The question for InAlN2 (P3m1) is at which pressure its minimum direct gap reaches 2.456 eV, within 0.007 eV. We answer it with B3LYP calculations in PySCF 2.15.1. The geometries were taken as relaxed with PBE, a different method from the one used for these results. The choice is restricted to the settings we can actually run, which are 0, 1.5, 3, 4.5 and 6 GPa.

The first run, at 4.5 GPa, gives 2.524 eV. Since the result is too high and a single run gives no direction, we add a run at 1.5 GPa, which gives 2.454 eV. That result is within the tolerance, which wraps up the search after two runs.